Worked exercise: from a list of 11 crystals that contain iron, identify one with a density of states near the Fermi level of 0.43 states/eV per atom, give or take 0.04 states/eV per atom. The calculations use LDA in FLEUR MaX-R8.1 and are done one by one. It should be borne in mind that the atomic positions and cell shapes come from a prior relaxation with rev-vdW-DF2. We start from the following table, which gives the known mean atomic mass of each candidate.

```
candidate,structure,mean atomic mass (u)
FeBr2,CdI2 type,71.88
FeBN2,P-6m2,23.67
FeSbTe2S2,P-6m2,82.82
FeSe,rock salt,67.41
TaFeTe2S2,P-6m2,92.69
Fe2SeS,P4mm,55.68
FeI2,CdI2 type,103.21
FeNiSe2,P-4m2,68.12
FeSe,zinc blende,67.41
LiFeH4,Cmmm,11.14
FeS,P4/nmm,43.95
```

Among crystals that contain iron, a higher mean atomic mass has mostly gone with a higher density of states near the Fermi level in earlier results, and this guides which candidate to try.

The search opens with TaFeTe2S2, which gives 1.12 states/eV per atom.

Since the value is too high, we choose Fe2SeS, with a lower mean atomic mass of 55.68 u, and obtain 0.64 states/eV per atom.

A linear estimate from the last two results points to a mean atomic mass of roughly 39.49 u. Among those not yet tried, FeS lies nearest with 43.95 u, and we obtain 0.54 states/eV per atom.

The straight line through the last pair of results reaches the target at a mean atomic mass of about 31.05 u. We therefore take FeBN2, whose mean atomic mass is 23.67 u, and find 0.42 states/eV per atom.

This crystal is therefore the one we wanted, found after four runs.